For MgTaNbO6 (P-42_1m), the strain along [001] under uniaxial stress is sought at which the mean nearest-neighbour distance equals 1.984 Å to within 0.001 Å. The calculations employ PBEsol and were run in the unnamed plane-wave code. Calculations can be carried out only at the following settings: -2.4, -1.6, -0.8 and 0 %.

The initial run was made at 0 % and produced 1.987 Å.

It is established that stretching a crystal usually moves its atoms apart. Given that the value so far is too high, the next setting to examine is -1.6 %, and its result is 1.980 Å.

A linear estimate from the last two results places the target at about -0.69 %. The run was made at -0.8 %, the closest setting available, and yielded 1.983 Å.

This value agrees with the target of 1.984 Å within the tolerance, and the search ends here.